At which shear strain between [11-20] and [1-100] does the mean nearest-neighbour distance of Sb2Te3 (R-3m) reach 3.003 Å, within 0.001 Å? We answer this with calculations using HSE06+D3 in VASP 6.6.1. Only a fixed set of settings is available. These are 0, +1.2, +2.4 and +3.6 %.

We begin with +3.6 %. This gives 2.998 Å. The first run used the setting at one end of the range, and its result was too low. Only settings on one side of it are left. The next run uses +1.2 %. It gives 3.009 Å. By a straight line through the last two points, the target lies at about +2.5 %. We run at +2.4 %, the nearest setting. This gives 3.003 Å. This value is close enough to the target. No further runs are needed.